### Target density of ZnIn2O4 (Pnma) via control of pressure

Objective: find the pressure at which the density of ZnIn2O4 (Pnma) reaches 6.89 g/cm³ within 0.02 g/cm³. Each run is a PBEsol calculation in VASP 6.6.1. Runs are available only at the following settings: 0, 1.5, 3, 4.5 and 6 GPa.

First run: setting 0 GPa, result 6.61 g/cm³.

As pressure raises the density, a value that is too low indicates on which side to continue. The next run uses 3 GPa and yields 6.80 g/cm³.

Assuming a linear dependence between the last two runs gives 4.4 GPa. The closest setting available, 4.5 GPa, yields 6.88 g/cm³.

This value lies within the tolerance around the target of 6.89 g/cm³, so the search stops here.